Locating a prescribed volume per atom among crystals that contain germanium

Task: among 9 crystals that contain germanium, find one with a volume per atom of 10.24 Å³ (tolerance 0.30 Å³). Method: PET-MAD-S 1.6+D3(BJ), in UPET, one candidate per run.

Already available for all candidates is the mean atomic mass:

| candidate | structure | mean atomic mass (u) |
|---|---|---|
| CaGeF4 | P4/nmm | 31.4 |
| Si2GeSnO8 | Cmmm | 31.3 |
| GeO2 | I-42d | 34.9 |
| SiGe2Pb3C6 | P31m | 72.3 |
| Ti3Pt3SiGe2 | C222_1 | 100.2 |
| Ti3GeO8 | C2/m | 28.7 |
| Zn2GePbAs4 | C2 | 88.8 |
| HfGeO4 | I-4m2 | 52.5 |
| GeC | wurtzite | 42.3 |

The choice is guided by earlier results for crystals that contain germanium, in which those with a higher mean atomic mass mostly also have a larger volume per atom. Starting with CaGeF4, the volume per atom comes out as 13.08 Å³. The result exceeds the target. Next: Ti3GeO8, whose mean atomic mass is lower (28.7 u). Result: 10.05 Å³. This crystal is the one sought, and the search ends.